## Setting the volume per atom of TiVN2 (C2/m) through the strain along [001] under uniaxial stress

We determine the strain along [001] under uniaxial stress for which the volume per atom of TiVN2 (C2/m) comes to 9.19 Å³, within 0.01 Å³, by a sequence of calculations with r2SCAN in VASP. At settings other than -0.75, 0, +0.75 and +1.5 %, no runs could be done.

At 0 %, the first calculation yields 9.15 Å³. It is known that stretching a crystal usually gives it more volume. With the current value too low, the search therefore moves to +1.5 %, where the result is 9.22 Å³. A straight line through the last two runs reaches the target at about +0.86 %. The nearest available setting is +0.75 %, which gives 9.19 Å³. The result therefore agrees with the target of 9.19 Å³ within the tolerance, and no further run is needed.

For reference, the complete sequence of runs is given below.

```
strain (%)	volume per atom (Å³)
0	9.15
1.5	9.22
0.75	9.19
```